Here I determine the biaxial strain in the (001) plane at which CO2 (P4_12_12) reaches a volume per atom of 7.41 Å³, within 0.02 Å³, by calculation with r2SCAN in VASP. The settings available to me are -3.6, -2.4, -1.2 and 0 %, and nothing in between.

My first calculation is at 0 %, and the result is 7.52 Å³.

The result is too high. I know that stretching a crystal usually gives it more volume, so the next setting is -2.4 %. It gives 7.27 Å³.

The straight line through the last two runs crosses the target at about -1.1 %. I therefore calculate at -1.2 %, the nearest setting, which yields 7.40 Å³.

This satisfies the tolerance, so no further run is needed.

I collect all of these runs in the following table, in the order in which I made them.

```
strain (%)  volume per atom (Å³)
0                           7.52
-2.4                        7.27
-1.2                        7.40
```